The goal is the pressure at which MoH3F3 (R3m) has a density of 4.51 g/cm³, to within 0.02 g/cm³. Runs use r2SCAN+rVV10 in VASP 6.6.1. Only the settings 0, 4, 8 and 12 GPa are available for runs.

Starting at 12 GPa, the result is 4.95 g/cm³.

Pressure raises the density. With the value so far too high, the search continues at 8 GPa, which yields 4.82 g/cm³.

From a linear estimate the target lies at about -1.5 GPa. Running at the nearest setting, 0 GPa, yields 4.51 g/cm³.

That is close enough to the target of 4.51 g/cm³, and no further runs are needed.